At which shear strain between [11-20] and [0001] does the minimum direct gap of GaN (wurtzite) reach 3.14 eV, within 0.01 eV? Runs with HSE06 in VASP answer this. Runs are restricted to 0, +1.5, +3 and +4.5 %, and the search is confined to these settings.

A first run at 0 % yields 3.25 eV.

The first run used the setting at one end of the range, and its result was too high. Only settings on one side remain, so the next run used +1.5 %, which gave 3.21 eV.

The last two runs, joined by a straight line, point to about +4.1 %. At +4.5 %, the nearest available setting, the result is 3.11 eV.

By a straight line through the last two runs, the target lies at about +3.6 %. Taking the nearest setting, +3 %, the result is 3.16 eV.

The search ends without a match. The target of 3.14 eV lies between the results for +3 % and +4.5 %, which are adjacent settings, yet both miss the tolerance. Of the two, +3 % comes closest with 3.16 eV. Linear interpolation puts the target near +3.6 %.